**Which of the magnesium vacancies has the wanted defect formation energy**

A defect formation energy of 4.807 eV, within 0.300 eV, is wanted from one of 10 magnesium vacancies. Calculations with MACE-MPA-0 in MACE test the candidates one after another. The outward shift of the neighbours of every candidate is known from earlier calculations. The table lists them.

| candidate | crystal structure | defect | mean outward shift of neighbours (Å) |
|---|---|---|---|
| MgAl2S4 | Pnma | Mg vacancy, cell of 27 atoms | 0.06 |
| Mg4SnPbO8 | F-43m | Mg vacancy, cell of 27 atoms | 0.15 |
| MgO | rock salt | Mg vacancy, cell of 31 atoms | 0.11 |
| Mg14SiBi | Amm2 | Mg vacancy (site 1 of 7), cell of 31 atoms | −0.03 |
| Sr2MgReO6 | Fm-3m | Mg vacancy, cell of 39 atoms | 0.07 |
| Mg2MnB6 | C2/m | Mg vacancy, cell of 26 atoms | 0.00 |
| Mg2Ti3O8 | P6_3mc | Mg vacancy (4-fold site), cell of 25 atoms | 0.16 |
| Mg2Sn | P-62m | Mg vacancy (next to 8 Mg and 4 Sn), cell of 35 atoms | −0.05 |
| Mg2FeH6 | Fm-3m | Mg vacancy, cell of 35 atoms | 0.00 |
| Li2Mg2BiAs | Pmm2 | Mg vacancy (3-fold site), cell of 35 atoms | 0.11 |

Among magnesium vacancies, those with a larger outward shift of the neighbours mostly have a higher defect formation energy, according to earlier results. The search follows this.

We start with the Mg vacancy in Mg2Ti3O8, which gives 7.593 eV.

That is too high. So we take a crystal with a smaller outward shift of the neighbours: the Mg vacancy in MgO, at 0.11 Å. It gives 6.849 eV.

A linear estimate from the last two points gives an outward shift of the neighbours of about −0.03 Å. Of those left, the Mg vacancy in Mg14SiBi comes nearest, with −0.03 Å. It gives 0.805 eV.

A straight line through the last two results puts the target at an outward shift of the neighbours of about 0.06 Å. The closest remaining candidate is the Mg vacancy in MgAl2S4, at 0.06 Å. It gives 4.801 eV.

That matches the target of 4.807 eV. The search ends here.